This report tracks a search for the share of Pt replaced by Pd that brings the volume per atom of Pt (fcc) to 15.260 Å³ within 0.010 Å³, using PBE in SIESTA. Runs are possible only at 0, 25, 50, 75 and 100 %.

At 100 %, the first run gives 15.229 Å³.

Result of the first run: too low, at the end of the range of settings. The search therefore continues on the one remaining side, with 75 %, which gives 15.258 Å³.

This is close enough to the target, and the search ends after two runs.